The aim is to find, among 8 crystals that contain indium, one with a mean nearest-neighbour distance of 2.663 Å, give or take 0.020 Å. Candidates are calculated one by one with rev-vdW-DF2 in CP2K.

Each candidate's mean atomic mass is already available. Here they are.

```
candidate  structure  mean atomic mass (u)
YInN2         P4/mmm                    58
Li2InAg        F-43m                    59
GaInN2         P-4m2                    53
In4Se3S         P3m1                    91
AlInBi2        P-4m2                   140
YInN2           R-3m                    58
In3SbAs2        Imm2                   103
In2PN           R-3m                    69
```

The choice is guided by a trend seen earlier for crystals that contain indium: those with a higher mean atomic mass tend to have a larger mean nearest-neighbour distance.

For the first candidate, GaInN2, the calculated mean nearest-neighbour distance is 2.042 Å. Below target. Next is AlInBi2, chosen for its higher mean atomic mass (140 u), and it gives 2.847 Å. Too high, so the next pick has a lower mean atomic mass. That is In3SbAs2, at 103 u, and it comes out at 2.710 Å. Using a linear estimate, a mean atomic mass of about 90 u should hit the target. The best match left is In4Se3S, with 91 u, and its result is 2.655 Å. This is the crystal we were looking for, found after four runs.